Among 13 crystals that contain yttrium, I want one whose mean nearest-neighbour distance is 3.150 Å, within 0.040 Å. I run MACE-MPA-0 in MACE, one candidate after another. The table gives the known mean atomic mass of every candidate.

```
candidate,mean atomic mass (u)
YSc2AlO6 (P-6m2),30.2
LuYAl2O6 (I-42m),41.4
YIr3B2 (P6/mmm),114.5
LuYAu6 (R-3m),180.7
Y2TiO5 (Cmcm),38.2
YScO3 (cubic perovskite),36.4
LaYSc2O6 (P-3m1),41.4
Y2WSiO8 (I-4),43.1
YOs4P12 (Im-3),71.9
YSc2AlN4 (C2/m),32.7
YZrNO2 (Pmma),45.2
Y4InAgHg2 (R-3m),122.4
Y7ScO12 (Pm),43.0
```

Earlier results for crystals that contain yttrium show that those with a higher mean atomic mass mostly have a larger mean nearest-neighbour distance. I use this to choose candidates.

LaYSc2O6 comes first. It gives 2.127 Å. Below target. The next choice is Y4InAgHg2, with a higher mean atomic mass of 122.4 u, giving 3.173 Å. That is the crystal sought. I needed two runs to find it.